At which pressure does the volume per atom of VCuCl2F (P2/m) reach 16.8 Å³, within 0.1 Å³? Calculations with r2SCAN in VASP 6.6.1 answer this. Calculations are available only at 0, 1.5, 3, 4.5 and 6 GPa.

The first run, at 4.5 GPa, gives 16.5 Å³. The result so far was too low. Since pressure lowers the volume per atom, the next run used 1.5 GPa. It gave 17.3 Å³. By a linear estimate, the target lies at about 3.4 GPa. The run is made at 3 GPa, the nearest possible setting. It yields 16.8 Å³. The value is within the tolerance of the target, so the search stopped.